Adjustment of pressure to obtain a given lattice parameter c in SrAl2PbO6 (P4/mmm)

The aim is to find the pressure for which SrAl2PbO6 (P4/mmm) has a lattice parameter c of 7.4457 Å, to within 0.0100 Å. Calculations with PW91, carried out in SIESTA, serve this purpose. The set of permitted settings comprises 0, 4, 8, 12 and 16 GPa and nothing beyond these.

The search begins at 0 GPa, where the result is 7.6520 Å. It is known that pressure usually shortens the lattice parameters. As the value at this stage is too high, the search proceeds to 8 GPa, which gives 7.4973 Å. A straight line through the last two runs reaches the target at about 10.7 GPa. The nearest available setting is 12 GPa, which gives 7.4401 Å. The target is thereby reached within the tolerance, and the search closes after three runs.